Aim: find among 9 crystals that contain lanthanum one whose formation energy is -1.634 eV/atom, within 0.090 eV/atom. Candidates are run one by one with SevenNet-l3i5 in SevenNet 0.13.0. From earlier work, the mean nearest-neighbour distance of each candidate is as follows.

```json
[
  {"candidate": "RbLaHf2S6 (P4/mmm)", "mean nearest-neighbour distance (Å)": 2.67},
  {"candidate": "La2ScIn9 (P-3m1)", "mean nearest-neighbour distance (Å)": 3.22},
  {"candidate": "RbLaZr2O6 (P4/mmm)", "mean nearest-neighbour distance (Å)": 2.26},
  {"candidate": "LiLaHfTiO6 (F-43m)", "mean nearest-neighbour distance (Å)": 2.13},
  {"candidate": "SrLaAlO4 (I4mm)", "mean nearest-neighbour distance (Å)": 2.10},
  {"candidate": "La2BeAs2Te (P-6m2)", "mean nearest-neighbour distance (Å)": 2.59},
  {"candidate": "LaScBe2O5 (Cc)", "mean nearest-neighbour distance (Å)": 1.75},
  {"candidate": "KLaTiO4 (I4mm)", "mean nearest-neighbour distance (Å)": 2.13},
  {"candidate": "LaGd2YO6 (P3m1)", "mean nearest-neighbour distance (Å)": 2.35}
]
```

Previous results suggest that, for crystals that contain lanthanum, the formation energy is mostly higher where the mean nearest-neighbour distance is larger. Candidates are picked with this in mind.

Starting with RbLaZr2O6: -3.113 eV/atom. That is too low, so a crystal with a larger mean nearest-neighbour distance is next: RbLaHf2S6, whose mean nearest-neighbour distance is 2.67 Å. It gives -1.619 eV/atom. That is the one. Two runs in all.